Tuning the mean nearest-neighbour distance of Al2SbP (P3m1) through the pressure

To find the pressure at which Al2SbP (P3m1) attains a mean nearest-neighbour distance of 2.4293 Å, within 0.0010 Å, we performed a series of PBEsol calculations with VASP. Since runs are possible only at 0, 0.5, 1 and 2 GPa, the answer is restricted to these values.

We began at 0 GPa, where the calculation yields 2.4517 Å.
It is known that pressure usually brings the atoms closer together. As the current result was too high, this pointed to 1 GPa as the next setting, and the run there gave 2.4405 Å.
A straight line through the last two results reaches the target at about 2.00 GPa. The nearest available setting is 2 GPa, which gives 2.4299 Å.
With 2.4299 Å at 2 GPa, the target is met, and the search was completed in three runs.